The target is a mean nearest-neighbour distance of 2.1690 Å for ZrMo3N4 (P-3m1), to within 0.0010 Å. Runs with r2SCAN in VASP at different values of the pressure are used to locate it. Only the settings 0, 3, 6, 9 and 12 GPa were available for the runs.

The first run, at 0 GPa, gives 2.1871 Å. With the value too high, the choice of the next setting follows from the fact that pressure usually brings the atoms closer together. Accordingly, 6 GPa is tried next, and it yields 2.1750 Å. A straight line through the last two runs reaches the target at about 9.0 GPa. The nearest available setting is 9 GPa, which gives 2.1693 Å. This is within the tolerance, and the search ends with three runs in total.